Here the target is a band gap of 1.789 eV for GaCd2CuS4 (I-42m), within 0.004 eV, and the quantity we vary is the biaxial strain in the (100) plane. Calculations are done with HSE06 in the unnamed plane-wave code. We did not relax the structures again, since they had already been relaxed with PBE. Keep in mind that calculations are available only at -3.6, -2.4, -1.2 and 0 %, so the answer has to be one of these settings.

A first run at 0 % gives 1.760 eV.

A value that is too low at an extreme setting leaves only one direction open. Accordingly, -2.4 % was examined next, and it gave 1.821 eV.

Fitting a straight line to the last two results suggests -1.1 %. Rounding to the nearest available setting, we run -1.2 % and get 1.790 eV.

That is close enough to the target of 1.789 eV, and the search ends after three runs.